# Finding the biaxial strain in the (0001) plane that gives Zn2CdS3 (P3m1) a chosen mean nearest-neighbour distance

Here the biaxial strain in the (0001) plane serves as the setting to be tuned. The goal is a mean nearest-neighbour distance of 2.3713 Å for Zn2CdS3 (P3m1), within 0.0007 Å, as calculated with Stillinger-Weber in LAMMPS. The available runs cover the settings -1.6, -0.8, 0, +0.8 and +1.6 %. No other setting can be run.

At 0 %, the result is 2.3640 Å. It is known that stretching a crystal usually moves its atoms apart. With the current value too low, this fixes the side on which the next setting lies. The run at +0.8 % gave 2.3673 Å.

The last two runs suggest, by a linear estimate, a setting of about +1.77 %. The closest available one is +1.6 %. It gives 2.3711 Å. With this result, the target of 2.3713 Å is met within the tolerance. The search is complete.